Finding the biaxial strain in the (0001) plane at which W3MoS8 (P-6m2) reaches a target minimum direct gap

To locate the biaxial strain in the (0001) plane at which W3MoS8 (P-6m2) attains a minimum direct gap of 1.67 eV within 0.01 eV, we performed PBE+D3(BJ) calculations in the unnamed plane-wave code at several settings. The setup permits computations at -2.25, -1.5, -0.75 and 0 %, and no further settings are included in the series.

Starting at 0 %, we obtain 1.50 eV. The extreme setting used in the first run produced a value that was too low, which leaves only one side of the range open. The run with -0.75 % follows and gives 1.59 eV. Fitting a straight line to the last two results suggests a setting of about -1.42 %. The run at -1.5 %, which is closest to this estimate, gives 1.68 eV. The target of 1.67 eV is thus met within the tolerance, which concludes the search.